### Setting the mean nearest-neighbour distance of MoC (NiAs type) with the thickness of a film with (10-10) faces: a worked example

We want the mean nearest-neighbour distance of MoC (NiAs type) to equal 2.103 Å, within 0.003 Å. The setting we vary is the thickness of a film with (10-10) faces. Each run is a PBE calculation in GPAW 26.7.0. Keep in mind that only a few settings are available. They are 5, 7.6, 10.1 and 12.6 Å.

Our starting point is 12.6 Å. There the calculation gives 2.158 Å.

The first run sat at one end of the range of settings, and its result came out too high. That leaves settings on one side only. The next run, at 10.1 Å, gives 2.148 Å.

We moved in the right direction, but not far enough. The next run is further on, at 5 Å. It gives 2.104 Å.

The result is close enough to the target of 2.103 Å. We can stop the search now.